One at a time, 12 crystals that contain gallium are calculated with PBEsol in VASP until one gives an effective hole mass of 0.5 mₑ within 0.1 mₑ. For each candidate, the band gap from earlier calculations is shown below.

| candidate | band gap (eV) |
|---|---|
| Al3Ga4Sb7 (R3m) | 0.3 |
| CaGaInTe4 (I-4) | 0.6 |
| AlGa6InO12 (P1) | 2.1 |
| Mg2AlGa3O8 (R-3m) | 3.5 |
| Al3Ga2BAs6 (P31m) | 0.6 |
| GaIn5P6 (P-4m2) | 0.6 |
| Ga4Te2SeS3 (Cm) | 1.8 |
| YAlGa2N4 (I-4m2) | 0.5 |
| Al2Ga3InAsN5 (P3) | 1.3 |
| Al3Ga3As5N (P31m) | 0.6 |
| ScAlGa2S6 (R3) | 1.4 |
| Al3Ga3InAs7 (Cm) | 0.8 |

The choice of candidates relies on a trend from earlier results for crystals that contain gallium: a larger band gap mostly goes with a larger effective hole mass.

1. First in line is YAlGa2N4, with an effective hole mass of 0.3 mₑ.
2. Since the value is too low, CaGaInTe4 is tried next, having a larger band gap of 0.6 eV. It yields 0.5 mₑ.

Since this agrees with the target of 0.5 mₑ, the search ends with this crystal.